### Target change in volume per atom within potassium-doped crystals

The question is which of 15 potassium-doped crystals has a change in volume per atom of 3.410 %, within 0.300 %. The change in volume per atom is calculated for one candidate at a time with PBEsol in Quantum ESPRESSO.

Earlier calculations give the distance to the site's neighbours of each candidate. The table lists these values.

```
candidate,crystal structure,defect,mean distance to neighbours (Å)
BaAlBO3F2,P-62c,"K-doped, cell of 48 atoms",2.9511
RbH,rock salt,"K-doped, cell of 54 atoms",2.8898
TlPF6,R-3m,"K-doped, cell of 32 atoms",3.0504
Na4LiF5,R-3m,"K-doped, cell of 30 atoms",2.4721
CsRb3H4,Pm-3m,"K-doped, cell of 32 atoms",2.8507
Ba4Nb2O9,P6_3/m,"K-doped, cell of 30 atoms",2.6000
NaF,rock salt,"K-doped, cell of 32 atoms",2.4766
CsRbNiF6,F-43m,"K-doped, cell of 36 atoms",3.0473
Cs2AgBiCl6,Fm-3m,"K-doped, cell of 40 atoms",2.8970
Li2O,antifluorite,"K-doped, cell of 48 atoms",2.3316
SrCd,CsCl type,"K-doped, cell of 32 atoms",3.5197
Rb2PdCl6,Fm-3m,"K-doped, cell of 36 atoms",3.4470
TiO2,I4_1/amd,"K-doped, cell of 30 atoms",2.5628
RbAgF3,I4/mcm,"K-doped, cell of 30 atoms",3.0474
SrTl,P4/mmm,"K-doped, +2.4% biaxial strain in the (001) plane, cell of 32 atoms",3.7580
```

The choice of candidate follows a rule for potassium-doped crystals. In earlier results, a larger distance to the site's neighbours mostly came with a smaller change in volume per atom.

For K-doped RbH, the first candidate, the change in volume per atom is -0.652 %. This is below the target. The next candidate should have a smaller distance to the site's neighbours. The choice is K-doped Na4LiF5 (2.4721 Å), which gives 3.510 %. With this result the search is complete after two runs. This crystal is the answer.